Using the unnamed code with PBEsol+D3(BJ), the lattice parameter a is calculated for candidates from 10 crystals with the rock-salt structure, one at a time, until one reaches 6.026 Å within 0.080 Å. Each candidate's mean atomic mass is known beforehand and is given in the table below.

```json
[
  {"candidate": "SrO", "mean atomic mass (u)": 52},
  {"candidate": "CdO", "mean atomic mass (u)": 64},
  {"candidate": "KBr", "mean atomic mass (u)": 60},
  {"candidate": "HfN", "mean atomic mass (u)": 96},
  {"candidate": "BaS", "mean atomic mass (u)": 85},
  {"candidate": "LaTe", "mean atomic mass (u)": 133},
  {"candidate": "TiC", "mean atomic mass (u)": 30},
  {"candidate": "PbTe", "mean atomic mass (u)": 167},
  {"candidate": "PbS", "mean atomic mass (u)": 120},
  {"candidate": "FeO", "mean atomic mass (u)": 36}
]
```

For crystals with the rock-salt structure, previous results indicate that the lattice parameter a is mostly larger where the mean atomic mass is higher, and the search makes use of this. The search starts with LaTe, which gives 6.308 Å. Since the result is above the target, HfN is chosen next for its lower mean atomic mass of 96 u. Its result is 4.473 Å. Drawing a straight line through the two latest results gives a mean atomic mass of about 127 u. PbS, with 120 u, is the nearest of those remaining and gives 5.831 Å. On the basis of the search rule and the values obtained, the required mean atomic mass lies between 120 u and 133 u. None of the candidates not yet calculated has a mean atomic mass in this interval, and the search therefore stops here. The nearest value obtained was 5.831 Å, for PbS.